Aim of these runs: find the thickness of a film with (001) faces at which the surface energy of Al2O3 (C2/m) comes to 2.45 J/m² within 0.01 J/m². Method: rigid-ion Morse, program: LAMMPS. The settings available to me are 5.4, 10.9, 16.3 and 21.7 Å, and no others.

First run at 21.7 Å: 2.48 J/m².

With the first run at an end of the range and its value too high, only settings on one side remain. I tried 10.9 Å and got 2.45 J/m². Close enough to 2.45 J/m². I stop the search after two runs.